Adjustment of strain along [001] under uniaxial stress to a target volume per atom in Ti3VO8 (P-4m2)

The target is a volume per atom of 11.75 Å³ for Ti3VO8 (P-4m2), with a tolerance of 0.01 Å³. The strain along [001] under uniaxial stress is varied between runs, each calculated with PET-OMat-S in UPET. At settings other than -1.6, -0.8, 0, +0.8 and +1.6 %, no runs could be done.

A first run is made at −0.8 %. It gives 11.63 Å³. It is known that stretching a crystal usually gives it more volume. With the current value too low, the search therefore moves to +0.8 %, where the result is 11.71 Å³. Drawing a straight line through the two most recent results gives an estimate of about +1.60 %. At the nearest available setting, +1.6 %, the value is 11.75 Å³. Since this value satisfies the tolerance, the search terminates after three runs.